The objective is to find, among 12 crystals of space group Imm2, a crystal whose bulk modulus is 63 GPa within 6 GPa. Each candidate is calculated separately with PET-MAD-S 1.6 in UPET. Earlier calculations provide the volume per atom for each candidate. These values are given in the following table.

| candidate | volume per atom (Å³) |
|---|---|
| GeSn5C4 | 17.9 |
| In5As3P2 | 27.3 |
| AlW2Mo | 15.6 |
| ScHfV2W2 | 17.4 |
| Si4GeC | 16.7 |
| LaZn2Si2 | 18.4 |
| Zn4CdTe4S | 27.8 |
| Zr3Hf2SiCN3 | 13.6 |
| Al2In6Sb2As5P | 28.2 |
| In5As4P | 27.9 |
| Si4SnC | 18.4 |
| ZrHfTiN3 | 11.2 |

Among crystals of space group Imm2, a larger volume per atom has in earlier results mostly gone with a lower bulk modulus. The choice of candidates is guided accordingly.

The initial candidate is AlW2Mo, which gives 210 GPa. To lower the result, the next crystal has a larger volume per atom: Al2In6Sb2As5P, at 28.2 Å³. Its calculation gives 55 GPa. A straight line through the last two results puts the target at a volume per atom of about 27.5 Å³. Of the remaining candidates, In5As3P2 comes nearest (27.3 Å³), and it gives 59 GPa. This crystal matches the target of 63 GPa within the tolerance. The search ends after three runs.